Objective: find the share of Bi replaced by Sb at which the lattice parameter a of Li2AgBi (F-43m) reaches 6.7372 Å within 0.0090 Å. Each run is an r2SCAN calculation in VASP. Runs are available only at the following settings: 0, 25, 50 and 100 %.

Starting at 0 %, the result is 6.7840 Å.

Run 1 was made at an extreme setting, and its result was too high. The search therefore continues on one side only, with 25 %. Result: 6.7369 Å.

The search is terminated: the tolerance is satisfied after two runs.